**Tuning the mean nearest-neighbour distance of MgZnTe2 (P-4m2) by biaxial strain in the (001) plane**

At which biaxial strain in the (001) plane does the mean nearest-neighbour distance of MgZnTe2 (P-4m2) equal 2.666 Å, within 0.002 Å? The question is answered by PBEsol calculations in Quantum ESPRESSO 7.5. The admissible settings for a run are limited to -4.5, -3, -1.5 and 0 %.

The initial run is made at -4.5 % and gives 2.645 Å. At this stage the result was too low. It is known that stretching a crystal usually moves its atoms apart. Accordingly, the search moved to -3 %, where the calculated value was 2.656 Å. A linear estimate from the last two runs places the target near -1.6 %. The closest available setting is -1.5 %, which gives 2.667 Å. This result lies within the tolerance, and the search ended.